Adjusting pressure to reach a target mean nearest-neighbour distance for GeO2 (rutile)

This search looks for the pressure at which the mean nearest-neighbour distance of GeO2 (rutile) equals 1.8809 Å within 0.0005 Å. Each run is a PBEsol calculation in Quantum ESPRESSO 7.5. Calculations can be run at 0, 1.5, 3 and 6 GPa, but not at values in between or beyond these.

The run at 6 GPa comes first and gives 1.8761 Å.
The value so far is too low. Since pressure usually brings the atoms closer together, I moved to 3 GPa, which gave 1.8807 Å.
The search is complete after two runs, as the result falls within the tolerance.